### Tuning the transverse strain of Si (diamond) by varying the strain along [001] under uniaxial stress

The aim was a transverse strain of 0.59 % for Si (diamond), within 0.06 %, by varying the strain along [001] under uniaxial stress. Calculations used Tersoff in LAMMPS. Only -1.6, -0.8, +0.8 and +1.6 % are available as settings for the runs.

We started at +0.8 %. This gives −0.28 %.

It is known that a crystal that is stretched in one direction usually shrinks across it. The result so far was too low, so the next setting was −1.6 %. This gave 0.56 %.

The search stops here, since the result matches 0.59 % within the tolerance.